**Search among crystals of space group R-3 for a target band gap**

From 9 crystals of space group R-3, a crystal with a band gap of 1.8 eV, within 0.1 eV, is to be found. Candidates are calculated singly with r2SCAN in the unnamed code. The mean nearest-neighbour distance of each candidate is known from earlier calculations and is listed below.

| candidate | mean nearest-neighbour distance (Å) |
|---|---|
| ZrV6N7 | 1.94 |
| Li2TaNbO6 | 1.98 |
| CdSnO3 | 2.09 |
| InCuC2O6 | 1.47 |
| CdGeO3 | 1.95 |
| PdPt3Te8 | 2.73 |
| Al3InO6 | 1.89 |
| CdPbO3 | 2.17 |
| BaMo6S8 | 2.46 |

In choosing among the candidates, use is made of the observation that, for crystals of space group R-3, a larger mean nearest-neighbour distance mostly goes with a smaller band gap. A band gap of 0.0 eV is obtained for BaMo6S8, the first candidate. This is too low, so a crystal with a smaller mean nearest-neighbour distance is taken next: CdSnO3, with 2.09 Å. It gives 1.8 eV. This crystal is therefore the one that was sought, and the search ends.